Selecting among crystals of the NiAs type by their Fermi velocity

The question addressed here is which of 8 crystals of the NiAs type reaches a Fermi velocity of 4.968 ×10⁵ m/s, allowing a deviation of 0.100 ×10⁵ m/s. Candidates were calculated singly with LDA in GPAW 26.7.0. Structural relaxation was carried out beforehand with PBEsol, and the resulting structures were used without further change.

Each candidate is listed below together with its known mean atomic mass.

```
candidate,mean atomic mass (u)
MoP,63.5
NiTe,93.1
PdTe,117.0
ScTe,86.3
CrGe,62.3
InSe,96.9
FePd,81.1
MnAs,64.9
```

For crystals of the NiAs type, earlier results indicate that the Fermi velocity is mostly higher where the mean atomic mass is higher. The choice of candidates follows this tendency.

The value obtained for InSe, the starting candidate, is 7.855 ×10⁵ m/s.

As the result exceeds the target, the search moves to a lower mean atomic mass. The next candidate, MnAs (64.9 u), yields 3.157 ×10⁵ m/s.

The last two results define a straight line. It reaches the target at a mean atomic mass of about 77.2 u. Among those left, FePd is closest, at 81.1 u, and gives 3.783 ×10⁵ m/s.

As the result falls short of the target, the search moves to a higher mean atomic mass. The next candidate, NiTe (93.1 u), yields 4.939 ×10⁵ m/s.

This is the crystal that was looked for, and the search concludes after four runs.